We look for the strain along [11-20] under uniaxial stress at which SrMg2Bi2 (P-3m1) has a volume per atom of 31.18 Å³. A deviation of up to 0.04 Å³ is accepted. Each run is a PBEsol calculation with GPAW 26.7.0. Only the settings -2.4, -1.2, 0, +1.2 and +2.4 % are available for runs.

Run 1 is at 0 % and gives 31.38 Å³. So far the result is too high. From physics, stretching a crystal usually gives it more volume. The next setting is chosen on the side this points to. -2.4 % gives 31.03 Å³.

The last two runs suggest, by a straight line, a setting of about -1.4 %. The closest we can use is -1.2 %. It gives 31.20 Å³. This value is close enough to the target of 31.18 Å³. The search took three runs.